Among 9 films that contain tantalum, we look for one with a surface energy of 0.551 J/m², within 0.070 J/m², calculating the surface energy with PBE in VASP for one candidate at a time. Earlier calculations give the mean nearest-neighbour distance for every candidate, as summarised in the following table.

\begin{tabular}{lrrr}
\hline
candidate & crystal structure & film & mean nearest-neighbour distance (Å) \\
\hline
Ta2O5(110) & Cmmm & 3.7 Å & 1.90 \\
HfTaN2(11-20) & P-6m2 & 9.1 Å & 2.14 \\
TiTa2Si6(001) & C222 & 19.8 Å & 2.58 \\
TaCrO4(100) & Cmmm & 6.5 Å & 1.89 \\
TaSi2(001) & I4/mmm & 8.2 Å & 2.56 \\
YTaO4(010) & P2/c & 16.6 Å & 1.98 \\
TiTaCoRu(110) & P4mm & 6.5 Å & 2.58 \\
TaAs(100) & I4\_1md & 6.9 Å & 2.58 \\
TaNbP2(100) & Imm2 & 6.7 Å & 2.46 \\
\hline
\end{tabular}

We are guided by earlier results for films that contain tantalum, in which a larger mean nearest-neighbour distance mostly came with a higher surface energy. We begin with TaSi2(001), whose surface energy comes out at 1.896 J/m². The result exceeds the target, which points to a smaller mean nearest-neighbour distance. We therefore take YTaO4(010) (1.98 Å) and obtain 0.580 J/m². That result lies within the tolerance, which makes this crystal the one sought. The search took two runs in total.